**Searching among crystals that contain gallium for a set value of band gap**

Among 12 crystals that contain gallium, which one has a band gap of 4.35 eV? The tolerance is 0.10 eV. Candidates are calculated one after another with G0W0@PBE in VASP 6.6.1. The atomic positions and cell shapes were taken from a prior r2SCAN relaxation. Below, the candidates are listed with their known mean atomic mass.

| candidate | structure | mean atomic mass (u) |
|---|---|---|
| GaP | wurtzite | 50 |
| ScAl2GaN4 | Pm | 28 |
| Sr2GaSbO6 | Fm-3m | 46 |
| Ga3SbAsP | Imm2 | 73 |
| AlGaIn2P4 | R3m | 56 |
| GaAlN2 | P-4m2 | 31 |
| ScAl2GaO6 | R3 | 26 |
| GaBAs2 | P-4m2 | 58 |
| Al2Ga4As3P3 | Pm | 54 |
| Ga3InN4 | P3m1 | 48 |
| Al3GaSb2As2 | Pm | 68 |
| GaAlSb2 | R3m | 85 |

Among crystals that contain gallium, a higher mean atomic mass mostly goes with a smaller band gap. The search uses this rule to choose the next candidate.

Candidate one is ScAl2GaO6. Its calculated band gap is 6.68 eV.

The value is above the target. The next candidate needs a higher mean atomic mass. GaP has 50 u and gives 2.12 eV.

A straight line through the last two results puts the target at a mean atomic mass of about 38 u. Of the crystals left, GaAlN2 comes nearest with 31 u, and it gives 4.33 eV.

This crystal meets the requirement. The search ends after three runs.